## Screening crystals that contain indium for a target density of states near the Fermi level

We screen 13 crystals that contain indium for a density of states near the Fermi level of 3.43 states/eV per atom, within 0.03 states/eV per atom, calculating one candidate after another with PBE in VASP.

Earlier calculations give the mean nearest-neighbour distance of each candidate, listed below.

| candidate | mean nearest-neighbour distance (Å) |
|---|---|
| InBC (P-6m2) | 2.05 |
| Sr2SmIn (Heusler) | 3.67 |
| Zn3In (I4/mmm) | 2.95 |
| MgIn3Pt2 (R3m) | 2.76 |
| Ta4AlInC2 (P-6m2) | 2.38 |
| Sc4AlInIr2 (Pmmm) | 2.86 |
| MnAlInCu (P4mm) | 2.65 |
| TiAlInCu (P4mm) | 2.70 |
| InAgSO (P3m1) | 2.34 |
| Al2GaInSe6 (P-3m1) | 2.55 |
| In2Bi (cubic Laves) | 3.34 |
| InBAs2 (R3m) | 2.25 |
| InCoAu2Sb (P3m1) | 2.75 |

In crystals that contain indium, earlier results link a larger mean nearest-neighbour distance mostly to a higher density of states near the Fermi level. This trend guides which candidate comes next.

1. The search begins with In2Bi, at 0.62 states/eV per atom.
2. The value is below the target. A candidate with a larger mean nearest-neighbour distance, Sr2SmIn at 3.67 Å, gives 3.43 states/eV per atom.

The result is within tolerance, and the search ends with this crystal after two runs.